Search over share of Na replaced by K for a target density in NaCl (rock salt)

This search looks for the share of Na replaced by K that brings the density of NaCl (rock salt) to 2.11 g/cm³ within 0.01 g/cm³. All runs use PBEsol in VASP. Runs are possible at 0, 25, 50, 75 and 100 % only, so the answer has to be one of these settings.

With the setting at 100 %, the first result is 2.03 g/cm³.

With the first setting already at the limit of the range and its result too low, every remaining candidate lies on one side. Next in line is 50 %, with a result of 2.07 g/cm³.

Moving in the right direction but falling short, the search continues at 25 %, which gives 2.11 g/cm³.

With this value inside the tolerance, the search stops after three runs.